For C (diamond), which uniaxial strain along z gives a pressure of -10.38 GPa, to within 0.80 GPa? Calculations with PBE, run in the unnamed code, will tell us. The runs are restricted to -3, -2.5, -2, -1.5, -1, -0.5, +1, +1.5, +2, +2.5 and +3 %, and no other settings can be used.

At -0.5 %, the first calculation gives 2.19 GPa. The value so far is too high. Since stretching a crystal lowers the pressure in it, the next setting should be +2 %, which gives -8.25 GPa. A straight line through the last two runs reaches the target at about +2.51 %. The nearest available setting is +2.5 %, which gives -10.19 GPa. This result is close enough to the target, so no further runs are needed.